Among crystals that contain germanium: a crystal with a specified band gap

The aim is to find, among 15 crystals that contain germanium, one with a band gap of 0.645 eV, to within 0.080 eV. The band gap is calculated with RPBE in GPAW, one candidate at a time.

Below is the mean nearest-neighbour distance of each candidate, taken from earlier calculations.

<table>
<tr><th>candidate</th><th>structure</th><th>mean nearest-neighbour distance (Å)</th></tr>
<tr><td>MoGe2</td><td>I4/mmm</td><td>2.707</td></tr>
<tr><td>SiGe3O8</td><td>Pmm2</td><td>1.861</td></tr>
<tr><td>SiGe</td><td>wurtzite</td><td>2.442</td></tr>
<tr><td>Si5GeC6</td><td>P31m</td><td>1.914</td></tr>
<tr><td>Si3Ge</td><td>P-4m2</td><td>2.405</td></tr>
<tr><td>In2Ge2O7</td><td>Fd-3m</td><td>1.990</td></tr>
<tr><td>Si3Ge</td><td>Fmm2</td><td>2.399</td></tr>
<tr><td>TaGe</td><td>zinc blende</td><td>2.556</td></tr>
<tr><td>Si7Ge</td><td>Amm2</td><td>2.390</td></tr>
<tr><td>TiGeO3</td><td>cubic perovskite</td><td>2.118</td></tr>
<tr><td>Si3Ge</td><td>P3m1</td><td>2.408</td></tr>
<tr><td>WGe2</td><td>I4/mmm</td><td>2.716</td></tr>
<tr><td>SiGe2Sn</td><td>P-4m2</td><td>2.540</td></tr>
<tr><td>GeTe</td><td>rock salt</td><td>3.026</td></tr>
<tr><td>SiGeSn2</td><td>P-4m2</td><td>2.673</td></tr>
</table>

For crystals that contain germanium, earlier data link a larger mean nearest-neighbour distance to a smaller band gap in most cases, and this steers the selection.

Starting with In2Ge2O7, the calculated band gap is 0.947 eV. Too high, so the search moves to a larger mean nearest-neighbour distance and takes TiGeO3, with 2.118 Å. The result is 1.962 eV. Against the rule of thumb, TiGeO3 lands further from the target. The mean nearest-neighbour distance alone does not decide the outcome, and the search goes on. As the value is above the target, SiGeSn2 is chosen next for its larger mean nearest-neighbour distance of 2.673 Å. It yields 0.000 eV. Too low, so the search moves to a smaller mean nearest-neighbour distance and takes Si3Ge (P-4m2), with 2.405 Å. The result is 0.478 eV. A straight line through the last two results puts the target at a mean nearest-neighbour distance of about 2.311 Å. Of those left, Si7Ge comes nearest (2.390 Å) and gives 0.603 eV. This crystal is the one sought, and the search ends.